The search covers 9 crystals of 5 elements and seeks an effective hole mass of 0.46 mₑ, within 0.09 mₑ. Each step is one r2SCAN calculation in VASP 6.6.1. Structures had been relaxed with PBEsol before these calculations. The band gap of each candidate is known from earlier calculations and listed below.

| candidate | structure | band gap (eV) |
|---|---|---|
| ZrSiGeSnO8 | Pm | 2.528 |
| NaLiTa2Ge2O10 | C2 | 3.967 |
| Ga2Tl2TeSeS2 | Pma2 | 0.662 |
| Al3Ga2In3As6P2 | Pm | 1.292 |
| Sr3HfTiSnO9 | Amm2 | 3.262 |
| ZrHfTiSiO8 | I-4 | 3.564 |
| HfZnGeSnO6 | R3 | 2.288 |
| Al3Ga2InAs3P3 | Cm | 1.755 |
| SrHfTiPbO6 | Pmmm | 2.682 |

Guide: among crystals of 5 elements, earlier results link a larger band gap with a larger effective hole mass in most cases. The first candidate is Sr3HfTiSnO9. Its effective hole mass comes out as 1.29 mₑ. Too high, so next a crystal with a smaller band gap: SrHfTiPbO6, at 2.682 eV. It gives 0.51 mₑ. That is the crystal we were looking for, found after two runs.